There are 16 candidates, all of them crystals that contain lead. We want one with a band gap of 2.48 eV, accurate to 0.10 eV. The calculations use LDA, run in SIESTA 5.4.2. The geometries used here come from an earlier relaxation with r2SCAN.

For all candidates, the mean atomic mass is known in advance. The values are as follows.

```
candidate   structure  mean atomic mass (u)
Rb2GePbO4          C2                 64.35
SrZr2PbO6        Pmm2                 57.33
CoCu2PbSe4      I-42m                 88.64
ZrTiPb2O6        P4mm                 64.95
TiSnPb2O6       Fm-3m                 67.70
TaFePb2O6      P4/mmm                 74.72
CdPbTeS           R3m                119.82
Zn2Pb2SeS3       P3m1                 90.04
Zn5PbTe6         P3m1                108.31
V3Pb         P6_3/mmc                 90.01
Hf5Ge3PbC3       P3m1                112.80
BaSn2PbO6      P4/mmm                 67.79
K2GePbO4           C2                 52.75
HfPbO3           Imma                 86.74
Zr5Ge3PbC3       P3m1                 76.44
ScTaPb2O6      P4/mmm                 73.63
```

Earlier results give us a guide for crystals that contain lead. In them, the mean atomic mass and the band gap mostly move in opposite directions. So a higher mean atomic mass points to a smaller band gap.

First we take Hf5Ge3PbC3. Its band gap is 0.00 eV. This is too low. So we choose a crystal with a lower mean atomic mass: ScTaPb2O6, with 73.63 u. It gives 1.93 eV. From the last two points, a straight line predicts a mean atomic mass of roughly 62.47 u. The nearest remaining crystal is Rb2GePbO4, with 64.35 u. It yields 2.51 eV. The result agrees with the target 2.48 eV within the tolerance. The search ends with this crystal after three runs.